Searching among crystals that contain gallium for a target volume per atom

Here the search runs over 9 crystals that contain gallium, seeking a volume per atom of 11.3 Å³ within 0.4 Å³. We compute one candidate at a time, with PBE in the unnamed plane-wave code.

The candidates and their known mean atomic masses are as follows.

| candidate | mean atomic mass (u) |
|---|---|
| GaIn3As2 (P6/mmm) | 94.00 |
| GaF (Imm2) | 44.36 |
| GaP (I4/mmm) | 50.35 |
| Ga3O4 (Fd-3m) | 39.02 |
| BeGa3 (I4/mmm) | 54.55 |
| AlGa5As6 (P3m1) | 68.76 |
| Ga3I (Cu3Au type) | 84.02 |
| GaB2As3 (P3m1) | 52.68 |
| Ga2As3 (R-3m) | 72.84 |

Among crystals that contain gallium, a higher mean atomic mass has mostly gone together with a larger volume per atom in earlier results, and we use this to choose. We start with Ga3I, whose volume per atom comes out as 26.7 Å³. That is too high, so next we take a crystal with a lower mean atomic mass: Ga3O4, whose mean atomic mass is 39.02 u. It gives 11.4 Å³. So this crystal is the answer, matching 11.3 Å³ closely enough.